## Finding the biaxial strain in the (111) plane that gives ZnCd3O4 (P-43m) a chosen strain normal to the plane

The aim is to find the biaxial strain in the (111) plane at which ZnCd3O4 (P-43m) has a strain normal to the plane of -0.783 %, within 0.100 %. The runs were made with PET-OMat-S in UPET 0.3.1. Runs are possible at -1, -0.5, +0.5 and +1 %, and not at any setting in between.

The result of the first run, at -0.5 %, is 0.461 %.

It is known that a crystal that is stretched in a plane usually gets thinner across it. As the value obtained so far is too high, the search moves to +1 %, and the result there is -0.992 %.

Between -0.5 % and +1 % the value passes the target, so +0.5 % is tried next and gives -0.510 %.

Since the results for +0.5 % and +1 % bracket -0.783 % but neither is within the tolerance, no available setting meets the target. The closest result, -0.992 %, comes from +1 %. A linear estimate between the two puts the target at approximately +0.78 %.